### Choosing the strain along [0001] under uniaxial stress for a set uniaxial stress in LaInO3 (R-3c)

This search looks for the strain along [0001] under uniaxial stress that gives LaInO3 (R-3c) a uniaxial stress of 1.4 GPa ± 0.3 GPa. The runs are made with PBEsol in VASP. Results can be obtained at -2, -1, +1 and +2 % only.

The search begins at -1 %, which gives -1.5 GPa.

So far the value is too low. It is known that more stretching needs more tensile stress. This points to +1 % as the next setting. The result is 1.5 GPa. This meets the target of 1.4 GPa. The search took two runs.